## Worked exercise: setting the density of Zn2SeS (P3m1) through the biaxial strain in the (0001) plane

We wanted to find the biaxial strain in the (0001) plane at which the density of Zn2SeS (P3m1) came to 4.471 g/cm³, within 0.010 g/cm³, and answered this with PBE calculations in GPAW 26.7.0. Runs could be carried out only at -1, 0, +1 and +2 %, so the search was restricted to these settings.

Starting at 0 %, we found 4.607 g/cm³. The result so far was too high. Since stretching a crystal usually lowers its density, the next run used +1 %, which gave 4.541 g/cm³. From the last two runs, a linear estimate put the target at about +2.1 %. The nearest setting we could use was +2 %. It gave 4.477 g/cm³. This fell within the tolerance, so the search was complete after three runs.